To identify a crystal with an ionisation energy of 4.964 eV (tolerance 0.100 eV) among 15 films that contain lanthanum, candidates were calculated sequentially with PBE in VASP.

Values of band gap for each candidate, from earlier calculations, are listed below.

<table>
<tr><th>candidate</th><th>crystal structure</th><th>film</th><th>band gap (eV)</th></tr>
<tr><td>LaAgO2(11-20)</td><td>P6_3/mmc</td><td>7.7 Å</td><td>2.5</td></tr>
<tr><td>LaAlO3(100)</td><td>I4/mcm</td><td>8.1 Å</td><td>3.7</td></tr>
<tr><td>La2ScAlO6(11-20)</td><td>R-3</td><td>8.4 Å</td><td>3.7</td></tr>
<tr><td>LaCuTeO(100)</td><td>P4/nmm</td><td>8.4 Å</td><td>1.2</td></tr>
<tr><td>Ba2LaTaO6(010)</td><td>C2/m</td><td>9.2 Å</td><td>2.0</td></tr>
<tr><td>La4S3N2(100)</td><td>Pnnm</td><td>10.2 Å</td><td>1.1</td></tr>
<tr><td>LaAsO3(001)</td><td>P2_1/m</td><td>18.2 Å</td><td>2.7</td></tr>
<tr><td>NaLaSeO(11-20)</td><td>R3m</td><td>16.0 Å</td><td>1.7</td></tr>
<tr><td>La2MgTiO6(010)</td><td>P2_1/c</td><td>5.7 Å</td><td>3.2</td></tr>
<tr><td>Na2La2Sb2O(100)</td><td>Imm2</td><td>9.4 Å</td><td>0.4</td></tr>
<tr><td>BaLaGaO4(100)</td><td>I4mm</td><td>7.9 Å</td><td>2.1</td></tr>
<tr><td>La2O3(0001)</td><td>P-3m1</td><td>6.2 Å</td><td>3.8</td></tr>
<tr><td>SrLaI4(001)</td><td>C2/c</td><td>12.4 Å</td><td>0.2</td></tr>
<tr><td>RbLaO2(11-20)</td><td>R-3m</td><td>7.5 Å</td><td>2.1</td></tr>
<tr><td>LaB5C(110)</td><td>P4mm</td><td>5.9 Å</td><td>0.3</td></tr>
</table>

For films that contain lanthanum, earlier results indicate that a larger band gap mostly goes with a higher ionisation energy. The next candidate is chosen on this basis.

The first candidate is La4S3N2(100). Its ionisation energy comes out as 4.285 eV. Below target. Next is Ba2LaTaO6(010), with a larger band gap (2.0 eV). Result: 5.002 eV. This meets the target of 4.964 eV, so the search ends with this crystal after two runs.